One candidate at a time, calculations with MACE-MPA-0 in MACE determine the density until one of 12 crystals of three elements gives 10.54 g/cm³ within 0.30 g/cm³. The candidates and their known mean atomic masses are as follows.

```
candidate	mean atomic mass (u)
Ga2SbAs (P3m1)	84.0
Al3InAs4 (P-43m)	61.9
Ni3CuSn2 (Immm)	79.5
Ga3In4As7 (R3m)	85.2
BaGeO3 (cubic perovskite)	51.6
BaSiO3 (Amm2)	42.7
CaMg5Se6 (Cm)	53.0
Hf5P4C (R-3m)	102.8
AlCu2Pt (Heusler)	87.3
Ni8SiGe3 (Imm2)	59.6
Sc2FeS4 (spinel)	39.1
WMo3N2 (Imm2)	83.3
```

Among crystals of three elements, a higher mean atomic mass mostly goes with a higher density, according to earlier results. The search uses this to choose candidates. The search starts with Ni8SiGe3, whose density comes out at 8.49 g/cm³. The result falls short of the target. The search moves to a higher mean atomic mass and takes Ni3CuSn2 (79.5 u), which gives 8.86 g/cm³. Since the value lies below the target, the search picks AlCu2Pt, whose mean atomic mass of 87.3 u is higher. It gives 10.71 g/cm³. This crystal meets the target of 10.54 g/cm³, so no further candidate follows.